We calculate the lattice parameter a of PtSe2 (CdI2 type) with LDA in VASP at several values of the pressure until it equals 3.747 Å within 0.001 Å. Runs can be made at 0, 0.5, 1, 1.5 and 2 GPa only.

The first run, at 0 GPa, gives 3.750 Å. Because pressure usually shortens the lattice parameters, a value that is too high calls for 1 GPa. Result: 3.744 Å. A straight line through the last two runs reaches the target near 0.50 GPa. The nearest available setting, 0.5 GPa, gives 3.747 Å. This is within the tolerance of the target, so the search ends.

Each run described so far appears below, first to last.

```
pressure (GPa),a (Å)
0,3.750
1,3.744
0.5,3.747
```